### How I picked one of the crystals of space group C2/m that contain oxygen for its mean nearest-neighbour distance

I searched 12 crystals of space group C2/m that contain oxygen for a mean nearest-neighbour distance of 1.851 Å, with a tolerance of 0.020 Å, calculating one candidate at a time with MACE-MPA-0 in MACE 0.3.16. The table below gives the known mean atomic mass of each candidate.

```
candidate	mean atomic mass (u)
In4TeSeO4	73.0
TaPb2BiO6	90.0
HfNbV2O8	41.8
YNbO4	41.0
Ge2N2O	37.9
NaScSn2O6	40.1
SiGe3O8	31.2
ZnSnO2	54.0
Si3SnO8	27.6
YTaO4	55.6
LaLuO3	72.4
Nb2O5	38.0
```

In earlier results for crystals of space group C2/m that contain oxygen, the ones with a higher mean atomic mass mostly had a larger mean nearest-neighbour distance, which is what I used here. The first run, on Nb2O5, gives 1.882 Å. With the value too high, the next candidate is SiGe3O8, with a lower mean atomic mass (31.2 u). It yields 1.840 Å. So this crystal is the answer, after two runs.